# ZnSnO3 (R3c): band gap as a function of biaxial strain in the plane normal to [001]

The question addressed was at what biaxial strain in the plane normal to [001] the band gap of ZnSnO3 (R3c) would be 1.16 eV, with a tolerance of 0.01 eV. It was answered by a series of PBEsol calculations in the unnamed plane-wave code. Only the settings -2.28, -1.99, 0 and +1.46 % were accessible to the calculations.

The first run, at 0 %, gave 1.24 eV. Being too high, the result called for a second run, since one run alone did not indicate the direction. At -2.28 %, the value was 1.32 eV. A linear estimate from the last two runs placed the target near +2.28 %. The run was made at the closest available setting, +1.46 %, and gave 1.16 eV. The value was within the tolerance, so the search concluded after three runs.